# LaLuO3 (P3m1): pressure required for a specified mean nearest-neighbour distance

The mean nearest-neighbour distance of LaLuO3 (P3m1) depends on the pressure, and PBEsol runs in VASP are used to find where it reaches 2.2587 Å, within 0.0020 Å. Only the settings 0, 3, 6 and 12 GPa are supported for runs.

The search starts at 0 GPa, where the result is 2.2701 Å.

It is known that pressure usually brings the atoms closer together. As the value so far is too high, 3 GPa is the appropriate next setting. It yields 2.2591 Å.

The search ends at 3 GPa, where the result of 2.2591 Å is within the tolerance.